A work function of 5.1 eV, within 0.1 eV, is wanted from one of 11 films that contain germanium. Calculations with PBEsol in GPAW test the candidates one after another.

Earlier calculations give the mean nearest-neighbour distance of each candidate:

```
candidate          crystal structure                    film  mean nearest-neighbour distance (Å)
CoNiSiGe(010)                 Pmc2_1                  11.6 Å                                2.268
Si2GeSnC2(100)                  Imm2                   6.2 Å                                1.994
Fe3Pt3Ge2(111)                     –  8 Å, Pt at the surface                                2.500
TaWGe4(100)                     Cmmm                   4.7 Å                                2.634
Hf3Ge2(100)                   P4/mbm                   7.1 Å                                2.688
TiNbSi2Ge2(100)                   C2                   8.5 Å                                2.550
Ta2NbSi2Ge4(001)                C222                  13.4 Å                                2.612
NbWSi2Ge2(010)                    Cm                   9.8 Å                                2.601
Ca2GeSn(010)                    Amm2                   9.3 Å                                2.874
Mn2Co2SiGe(11-20)              P-6m2                   4.0 Å                                2.427
CoPtSiGe(001)                   P2_1                   5.5 Å                                2.368
```

Among films that contain germanium, those with a larger mean nearest-neighbour distance mostly have a smaller work function, according to earlier results. The search follows this.

The first candidate is NbWSi2Ge2(010). Its work function comes out as 4.6 eV.

Since the value is too low, the next candidate has a smaller mean nearest-neighbour distance. That is CoPtSiGe(001), with 2.368 Å. Its result is 5.2 eV.

CoPtSiGe(001) gives 5.2 eV and so meets the target. That took two runs.